Calculations with PBEsol in VASP are made, one candidate after another, to find which of 12 crystals that contain carbon reaches a formation energy of -0.5470 eV/atom within 0.0800 eV/atom.

The table below gives, for each candidate, the volume per atom obtained in earlier calculations.

| candidate | structure | volume per atom (Å³) |
|---|---|---|
| Si3Ge3PbC | P3m1 | 20.464 |
| TaC | P3m1 | 13.731 |
| TaNbVC3 | Imm2 | 10.332 |
| SrYPd4C4 | F222 | 14.296 |
| CdSe3C | R-3c | 22.873 |
| ZrHf5C2N4 | P-3m1 | 11.727 |
| ZrCO4 | I4_1/amd | 9.339 |
| Ta2Nb4C3 | C2/m | 13.741 |
| Ti4Si3C | Fmmm | 13.424 |
| WSiC2 | R3m | 11.538 |
| Si3SnC2 | P321 | 14.483 |
| Ge9C | Cm | 20.221 |

Earlier results for crystals that contain carbon show that those with a larger volume per atom mostly have a higher formation energy. This guides the choice of candidates. For Si3SnC2, the first candidate, the calculation yields 0.2826 eV/atom. As the result exceeds the target, the next candidate should have a smaller volume per atom. TaNbVC3, with 10.332 Å³, gives -0.5704 eV/atom. Its value lies within the tolerance, and this crystal is accordingly the one that was sought. The search required two runs.